At which strain along [1-100] under uniaxial stress does the maximum zone-centre phonon frequency without LO shift of La2SeCl2F2 (R-3m) reach 322.20 cm⁻¹, within 1.00 cm⁻¹? This is answered by calculations with rVV10 in the unnamed plane-wave code. We can perform runs at -2.4, -1.2, 0, +1.2 and +2.4 %, but at no other settings.

The first run, at -2.4 %, gives 332.72 cm⁻¹.

The value obtained at the extreme setting used first is too high. This leaves only the settings on one side to be examined, beginning with 0 %, for which the calculation gives 312.68 cm⁻¹.

A linear estimate from the last two points puts the target near -1.1 %, so the run is made at -1.2 %, the closest setting available, and gives 322.60 cm⁻¹.

The deviation from the target is now within the tolerance. The search therefore ends after three runs.